The task: find the share of Hg replaced by Mg at which Hg4Pt (Im-3m) has a distance to the site's neighbours of 2.6536 Å, give or take 0.0020 Å. Calculations with SevenNet-0, run in SevenNet, will answer it. You cannot pick any value you like here. Runs are possible at 0, 5, 12.5 and 25 %, and at no other settings.

Our first try is at 25 %, and it gives 2.6485 Å. At this point the search has one direction open: the first run used an end setting and its value was too low. So 5 % is next, and it gives 2.7090 Å. Now the target is bracketed by the runs at 5 % and 25 %. We choose 12.5 %, which lies in between, and get 2.6536 Å. We are now within the tolerance, which ends the search after three runs.